The target is an ionisation energy of 1.951 eV, within 0.100 eV, among 8 films with (111) faces that contain silicon. Calculations with r2SCAN in VASP 6.6.1 were done for one candidate at a time. Earlier calculations give the band gap for every candidate, as shown in the following table.

```json
[
  {"candidate": "Si3Cl(111)", "crystal structure": "–", "film": "9 Å, H-capped, Cl at the surface", "band gap (eV)": 1.15},
  {"candidate": "Ba2Si(111)", "crystal structure": "antifluorite", "film": "9.3 Å", "band gap (eV)": 0.41},
  {"candidate": "Si(111)", "crystal structure": "diamond", "film": "15.7 Å, H-capped", "band gap (eV)": 1.11},
  {"candidate": "Si3Br(111)", "crystal structure": "–", "film": "9 Å, H-capped, Br at the surface", "band gap (eV)": 1.10},
  {"candidate": "Si3F(111)", "crystal structure": "–", "film": "9 Å, H-capped, F at the surface", "band gap (eV)": 1.10},
  {"candidate": "Si3H(111)", "crystal structure": "–", "film": "9 Å, H-capped, H at the surface", "band gap (eV)": 1.34},
  {"candidate": "Ca2Si(111)", "crystal structure": "antifluorite", "film": "8.3 Å", "band gap (eV)": 1.05},
  {"candidate": "Mg2Si(111)", "crystal structure": "antifluorite", "film": "11.0 Å", "band gap (eV)": 0.81}
]
```

In earlier results for films with (111) faces that contain silicon, the band gap and the ionisation energy mostly rise together, with a larger band gap going with a higher ionisation energy, and this guided the choice. First, Si3Cl(111) was calculated, and the result is 5.854 eV. Since the result is too high, I moved to Ba2Si(111), whose band gap is smaller at 0.41 eV, and this gives 2.007 eV. Since this is within the tolerance, the search ended here with the crystal that was being looked for, having needed two runs.